Among 9 crystals of two elements, one was sought whose maximum zone-centre phonon frequency without LO shift came to 782.67 cm⁻¹, to within 20.00 cm⁻¹. The candidates were calculated one by one with optB86b-vdW, using VASP. Values of the volume per atom, known for each candidate from earlier work, are given in the table below.

| candidate | structure | volume per atom (Å³) |
|---|---|---|
| LiIn | Fd-3m | 20.07 |
| TiO2 | rutile | 10.52 |
| GaGe | zinc blende | 23.64 |
| TaC | P6_3/mmc | 13.09 |
| CO2 | Cmce | 14.07 |
| AlSb | zinc blende | 29.80 |
| Ir2P | antifluorite | 14.47 |
| TiSi | Cmmm | 14.43 |
| HfZn | CsCl type | 17.55 |

For crystals of two elements, earlier work had found that the maximum zone-centre phonon frequency without LO shift tended to be lower when the volume per atom was larger. This served as a guide in choosing candidates.

A first calculation, for TaC, gave a maximum zone-centre phonon frequency without LO shift of 703.28 cm⁻¹. The result fell short of the target, and a candidate with a smaller volume per atom was chosen, TiO2 at 10.52 Å³. This gave 792.51 cm⁻¹. It was thus the crystal that had been looked for, with a result matching the target of 782.67 cm⁻¹.